Let me now determine at which biaxial strain in the (110) plane the in-plane stress of GaCuSe2 (I-42d) equals -2.074 GPa to within 0.200 GPa. I calculate it with HSE06, running VASP 6.6.1. For this question I work with the settings -1.6, -0.8, +0.8 and +1.6 % only, because those are the ones at which a run can be done.

I begin at +1.6 %, which gives 1.889 GPa.

The current result is too high. I use the fact that more stretching needs more tensile stress, so +0.8 % is the natural next step. It gives 0.975 GPa.

If the value changed linearly, the target would be reached at about -1.87 %. The closest available setting is -1.6 %. It gives -2.145 GPa.

That is within the tolerance, so I stop here.

I collect every run from the steps above in the following table, in the order in which they were made.

```
strain (%)	in-plane stress (GPa)
1.6	1.889
0.8	0.975
-1.6	-2.145
```